# Selecting from crystals of three elements by maximum zone-centre phonon frequency without LO shift

Which of 14 crystals of three elements has a maximum zone-centre phonon frequency without LO shift of 675.97 cm⁻¹, within 30.00 cm⁻¹? The search answers this by calculating one candidate at a time with PBEsol in the unnamed plane-wave code.

The candidates and their known mean atomic mass are listed below.

```
candidate,structure,mean atomic mass (u)
Al5InAs6,Pmm2,58
LaYO3,P-6m2,55
SrMgO2,Cmcm,36
MgNb2S4,Pnnm,48
Mn3AlIr4,Im-3m,120
HfSiO4,P2,45
NiIrGe2,Pmc2_1,99
GaCuAg,P3m1,80
In3Ag5S4,Cm,84
GaInS3,P6_3/mmc,56
Ti3GaC2,P6_3/mmc,40
Hf2AlN,R-3m,99
Mo2SiP,P-6m2,63
B2PN,P3m1,17
```

For crystals of three elements, earlier results link mean atomic mass and maximum zone-centre phonon frequency without LO shift. A higher value of one mostly comes with a lower value of the other. The choice of candidates follows this.

The first candidate is Hf2AlN. Its maximum zone-centre phonon frequency without LO shift comes out as 549.41 cm⁻¹. The value is below the target. The next candidate should have a lower mean atomic mass. In3Ag5S4 has 84 u, and it gives 357.04 cm⁻¹. The result for In3Ag5S4 moved away from the target, against the rule of thumb. So the mean atomic mass is not all that counts. The search goes on. Being below the target, the result points to a lower mean atomic mass. For MgNb2S4 (mean atomic mass 48 u), the calculation gave 434.54 cm⁻¹. The result is too low. So the search turns to a lower mean atomic mass. The choice is B2PN, at 17 u. Its result is 964.44 cm⁻¹. The straight line through the last two results points to a mean atomic mass of about 34 u. The next candidate is SrMgO2, at 36 u. Its value is 662.73 cm⁻¹. The tolerance is met. The search ends after five runs.